Which of these 10 crystals of space group P4/mmm reaches a density of 6.21 g/cm³ within 0.20 g/cm³? Running them in turn with r2SCAN in VASP. Mean atomic mass for all candidates, known beforehand:

| candidate | mean atomic mass (u) |
|---|---|
| CsMg4As2P | 51.4 |
| Al2AsN | 35.7 |
| Cs2ClF | 80.1 |
| Al4CoIr | 59.8 |
| HgPd | 153.5 |
| Zr3SnPb2O9 | 63.4 |
| Mg5HgO6 | 34.8 |
| MgCuPI | 61.4 |
| Hg3SnTe2S2 | 130.0 |
| Ca2ZrTaO6 | 44.8 |

Among crystals of space group P4/mmm, earlier results link a higher mean atomic mass to a higher density in most cases. The choice follows this.

First calculation, Al2AsN: 4.39 g/cm³. Too low a result points to a higher mean atomic mass, and Al4CoIr, at 59.8 u, is calculated next, yielding 6.29 g/cm³. That matches the target of 6.21 g/cm³. This is the crystal we looked for.